Calculations with PBEsol in the unnamed code are used to find the strain along [010] under uniaxial stress at which HfTi7Si8 (Pm) attains a transverse strain of -0.31 %, to within 0.03 %. Runs can be carried out at -1, -0.5, +0.5 and +1 %, and at no other setting.

Starting at -1 %, the calculation returns 0.31 %. The value obtained so far is too high. Since a crystal that is stretched in one direction usually shrinks across it, the next run uses +0.5 %, which gives -0.15 %. By a linear estimate through the last two points, the target lies at about +1.02 %. The next run therefore uses +1 % and gives -0.29 %. This satisfies the tolerance, which concludes the search.

The table below collects the runs described above in chronological order.

```
strain (%)  transverse strain (%)
-1                           0.31
0.5                         -0.15
1                           -0.29
```